# Target volume per atom for TiWSi4 (F222): a search over the biaxial strain in the (001) plane

This section describes how I searched for the biaxial strain in the (001) plane at which the volume per atom of TiWSi4 (F222) equals 13.6 Å³ within 0.1 Å³, with calculations at the PBE level in CP2K. Only -1.6, -0.8, 0, +0.8 and +1.6 % can be used as settings.

I started at -0.8 %, which gives 13.8 Å³.

I found the value to be too high. As stretching a crystal usually gives it more volume, the next setting to try was -1.6 %, and it gave 13.6 Å³.

The value is within the tolerance, so the search was complete after two runs.